We look for the uniaxial strain along z at which the volume per atom of CsPbCl3 (cubic perovskite) reaches 37.5 Å³ within 0.1 Å³, and answer this with PBE calculations in the unnamed plane-wave code. Calculations are possible at -3, -2.4, -1.8, -1.2, -0.6 and 0 % and at no intermediate or further settings.

A first calculation at 0 % gives 37.7 Å³. So far the result is too high, and stretching a crystal usually gives it more volume. The search therefore continues with −1.8 % and obtains 37.1 Å³.

A straight line through the two latest results crosses the target near −0.60 %. We therefore calculate at −0.6 %, the nearest setting, and get 37.5 Å³. This lies within the tolerance of the target, so the search ends.